We want to know at which biaxial strain in the (001) plane the volume per atom of HfSi3Ge2N8 (C2) comes to 10.56 Å³, allowing a deviation of 0.02 Å³. Calculations with PBEsol in VASP give the answer. The set of allowed settings is limited to -3, -2, -1 and 0 %.

A first calculation at −3 % yields 10.39 Å³. We know that stretching a crystal usually gives it more volume. With the current value too low, this points to −2 % as the next setting, which gives 10.56 Å³. With this result close enough to 10.56 Å³, the search ends after two runs.